The strain along [11-20] under uniaxial stress at which InGaZnO4 (R3m) reaches the wanted volume per atom

For InGaZnO4 (R3m), we want a volume per atom of 11.260 Å³ (within 0.009 Å³) and ask which strain along [11-20] under uniaxial stress gives it. Calculations with LC-ωPBE in the unnamed code were used to find out. Our choice was restricted to the settings we could actually run, which were -4.5, -3, -1.5 and 0 %.

The first run, at 0 %, gives 11.440 Å³.

Since stretching a crystal usually gives it more volume and our value was too high, it made sense to try −1.5 % next. That run gave 11.386 Å³.

A linear estimate based on the last two runs gives about −5.0 %. We ran −4.5 %, as close to that as possible, and obtained 11.260 Å³.

That lies within the tolerance of the target, so no more runs are needed.